Finding the share of Zn replaced by Ga that gives MgZn2O3 (Cm) a chosen lattice parameter c

Which share of Zn replaced by Ga gives MgZn2O3 (Cm) a lattice parameter c of 7.6818 Å within 0.0040 Å? Runs with PBEsol in VASP 6.6.1 answer this. Calculations can be run at 0, 8.33, 12.5 and 25 % and at no other settings.

Starting at 8.33 %, the result is 7.6681 Å.

The value is too low, and the direction is not yet known. A second run at 12.5 % gives 7.6795 Å. That matches 7.6818 Å within tolerance, and the search stops here, after two runs.